# A target work function among films with (001) faces that contain silicon

Which of these 11 films with (001) faces that contain silicon has a work function of 4.43 eV, within 0.04 eV? We calculate the work function one candidate at a time with PBEsol in VASP 6.6.1.

Earlier calculations give the mean nearest-neighbour distance of each candidate. The table below lists them.

| candidate | crystal structure | film | mean nearest-neighbour distance (Å) |
|---|---|---|---|
| CoIrSiGe(001) | P2_1 | 9.4 Å | 2.34 |
| Ni2Si(001) | Pnma | 7.0 Å | 2.28 |
| Ta2WSi6(001) | C222 | 13.0 Å | 2.54 |
| MoSiAs(001) | – | 8 Å, As at the surface | 2.61 |
| HfSi2(001) | Cmcm | 3.6 Å | 2.49 |
| TaNbWSi6(001) | – | 13 Å, W at the surface | 2.54 |
| Co2IrRuSi4(001) | – | 9 Å, Ir at the surface | 2.33 |
| ZrSi2(001) | Fddd | 11.2 Å | 2.57 |
| CoNiSi2(001) | P2_1 | 8.8 Å | 2.29 |
| CoNiSi4(001) | C2/m | 19.3 Å | 2.29 |
| TiSiGe(001) | P2/c | 8.4 Å | 2.52 |

For films with (001) faces that contain silicon, earlier results point to a pattern: when the mean nearest-neighbour distance is larger, the work function is mostly smaller. We choose candidates with that in mind.

Starting with TiSiGe(001), we get 4.05 eV.

That is too low, so the next pick has a smaller mean nearest-neighbour distance: HfSi2(001), at 2.49 Å. It gives 4.30 eV.

Too low. We move to a smaller mean nearest-neighbour distance and take CoIrSiGe(001), with 2.34 Å, which gives 4.99 eV.

So here is where the search ends. Going by the results so far and the rule we searched with, the crystal we want should have a mean nearest-neighbour distance between 2.34 Å and 2.49 Å. None of the untried candidates falls in that window. The closest we got was HfSi2(001), at 4.30 eV.